Which biaxial strain in the (001) plane gives MgTaNbO6 (P-42_1m) a band gap of 2.526 eV, to within 0.010 eV? Runs with PBEsol in SIESTA 5.4.2 settle the question. Only the settings -3.6, -2.4, -1.2 and 0 % are available for runs.

The first run, at 0 %, gives 2.324 eV. Since the first run sits at an end of the available range and falls short of the target, the search continues on the one side that is left. The next run uses −1.2 % and gives 2.365 eV. The value moved toward the target but did not reach it. You continue to −3.6 % and get 2.520 eV. With 2.520 eV at −3.6 %, the target is met, and the search ends after three runs.